Searching crystals that contain gallium for a target formation energy

This section searches 12 crystals that contain gallium for a formation energy of -0.7762 eV/atom, with a tolerance of 0.0800 eV/atom. Each candidate is calculated in turn with PBE using VASP 6.6.1. Earlier calculations provide the mean nearest-neighbour distance for all candidates. These values are collected below.

<table>
<tr><th>candidate</th><th>mean nearest-neighbour distance (Å)</th></tr>
<tr><td>LaGaO3 (P6_3/mmc)</td><td>2.04</td></tr>
<tr><td>Al2Ga3As4P (Cm)</td><td>2.44</td></tr>
<tr><td>CaGa4O7 (C2/c)</td><td>1.89</td></tr>
<tr><td>Ga2InAg (C2/m)</td><td>2.96</td></tr>
<tr><td>Ga2InSb3 (Cm)</td><td>2.72</td></tr>
<tr><td>YSc4Ga2InN8 (C222)</td><td>2.22</td></tr>
<tr><td>Sc3GaIn2N6 (C2)</td><td>2.23</td></tr>
<tr><td>Al2GaB3P6 (Cm)</td><td>2.09</td></tr>
<tr><td>ScAlGaInN4 (P1)</td><td>1.98</td></tr>
<tr><td>Al2GaInP4 (Pm)</td><td>2.40</td></tr>
<tr><td>GaCuAsBr (I2_12_12_1)</td><td>2.44</td></tr>
<tr><td>Ga3InAsN3 (P3m1)</td><td>2.07</td></tr>
</table>

The choice of candidates is guided by earlier results for crystals that contain gallium, in which a larger mean nearest-neighbour distance mostly coincides with a higher formation energy.

The calculation for GaCuAsBr, taken first, yields -0.2370 eV/atom. This result is too high, so the next candidate has a smaller mean nearest-neighbour distance: Sc3GaIn2N6, with 2.23 Å. It gives -0.7930 eV/atom. With this result the search for a crystal matching -0.7762 eV/atom is complete.